Using LDA in CP2K, the formation energy is calculated for candidates from a set of 11 crystals that contain aluminium, one after another, until one reaches −0.544 eV/atom within 0.080 eV/atom.

From earlier calculations, the volume per atom is known for every candidate. The values are shown below.

| candidate | volume per atom (Å³) |
|---|---|
| TiAl2 (I4_1/amd) | 14.99 |
| Al2GaSbAs2 (P3m1) | 24.26 |
| Al5BP6 (Cm) | 18.33 |
| Ti4AlGeC2 (P-6m2) | 12.96 |
| Ca2AlSb (Amm2) | 26.79 |
| AlGa2InSb4 (R3m) | 29.40 |
| AlIn2SbN2 (I-4m2) | 17.80 |
| Sc2AlInN4 (Pmmm) | 10.63 |
| TiAl2PbO6 (I-42m) | 9.70 |
| ZnAlInO4 (R3m) | 10.97 |
| Mg2AlAgS4 (I-42m) | 21.29 |

In earlier results for crystals that contain aluminium, those with a larger volume per atom mostly had a higher formation energy. The search relies on this trend when choosing candidates. The first candidate is Sc2AlInN4, whose formation energy comes out as −1.505 eV/atom. This is too low, so the next candidate should have a larger volume per atom: Al5BP6, with 18.33 Å³. It gives −0.519 eV/atom. This is close enough to the target of −0.544 eV/atom, and the search among the crystals ends here.